## Worked example: the pressure at which CO2 (Pnma) reaches a given minimum direct gap

We wish to know the pressure at which the minimum direct gap of CO2 (Pnma) comes to 7.364 eV, give or take 0.006 eV. Calculations with r2SCAN, carried out in VASP, will settle the question. All geometries were taken from earlier relaxations with HSE06+D3. Only the settings 0, 0.5, 1, 1.5 and 2 GPa can be computed. Intermediate values are not available.

A first calculation at 0 GPa yields 7.324 eV. With the first run made at a limit of the range and its value too low, settings on only one side are left for consideration. 1 GPa is selected next. The result is 7.396 eV. A linear estimate from the last two runs puts the target at roughly 0.56 GPa. The nearest setting we can use is 0.5 GPa, and there the result is 7.361 eV. We are within the tolerance, so the search is complete.

Below, the runs just described are set out in the order in which they were carried out.

| pressure (GPa) | minimum direct gap (eV) |
|---|---|
| 0 | 7.324 |
| 1 | 7.396 |
| 0.5 | 7.361 |